The target was a band gap of 0.193 eV for Zn2CdHgTe4 (Cm), within 0.005 eV, reached by varying the biaxial strain in the (001) plane. The calculations used optB86b-vdW in VASP 6.6.1. The calculations used structures relaxed beforehand with r2SCAN. Runs were possible only at -1, -0.5, 0, +0.5 and +1 %.

The first run, at 0 %, gave 0.275 eV. Since the result was too high and the direction was not yet known, a run at -1 % was added. It returned 0.289 eV. The direction was wrong, so the search turned to +0.5 %, which gave 0.236 eV. The direction was right, the step too small. The next run, at +1 %, gave 0.193 eV. This was close enough to 0.193 eV to end the search. In total it took four runs.